We look for the pressure that brings the density of Fe2PdPt (Cmmm) to 13.352 g/cm³, to within 0.030 g/cm³, with EAM calculations run in LAMMPS. Only 0, 2, 4, 6 and 8 GPa are available as settings for the runs.

We start at 0 GPa and obtain 13.215 g/cm³.

So far the result is too low, and pressure raises the density. The search therefore moves to 2 GPa and obtains 13.349 g/cm³. The result is close enough to 13.352 g/cm³, and the search ends here.